Crystals that contain scandium: a search by band gap

Our task is to find, among 11 crystals that contain scandium, a crystal whose band gap is 0.57 eV, within 0.10 eV. We use LAK in VASP 6.6.1 and calculate one candidate after another. A different method, rev-vdW-DF2, was used earlier to relax the crystal structures.

Before we start, the table shows the known mean atomic mass of every candidate.

\begin{tabular}{lr}
\hline
candidate & mean atomic mass (u) \\
\hline
ScBN2 (Pmm2) & 20.9 \\
ScInPI (P4mm) & 79.4 \\
Sc4GeTe7 (P-3m1) & 95.5 \\
ScGe2SbTe5 (P3m1) & 105.6 \\
ScFeCl6 (R3) & 39.2 \\
Sc2Ge2O5 (P-3m1) & 35.0 \\
Sc2Ge2Se5 (P-3m1) & 70.0 \\
ScInGe2Te5 (P3m1) & 104.8 \\
ScB5N6 (Cm) & 15.3 \\
Sc2Ge2S5 (P-3m1) & 43.9 \\
ScBN2 (P3m1) & 20.9 \\
\hline
\end{tabular}

To choose well, we use what earlier results show for crystals that contain scandium, namely that a higher mean atomic mass mostly comes with a smaller band gap.

First we calculate Sc2Ge2O5 and get a band gap of 1.28 eV.

Since the result is too high, the next candidate should have a higher mean atomic mass. We take Sc2Ge2S5 (43.9 u) and get 1.33 eV.

The result for Sc2Ge2S5 moved away from the target, against the rule of thumb. So the mean atomic mass does not decide everything here, and we carry on with the search. To bring the value down, we go to a crystal with a higher mean atomic mass: Sc2Ge2Se5, at 70.0 u. This gives 1.16 eV.

We are above the target, which points to a higher mean atomic mass. The next candidate is Sc4GeTe7, with a mean atomic mass of 95.5 u, and it gives 0.62 eV.

We have found our crystal, so the search is finished.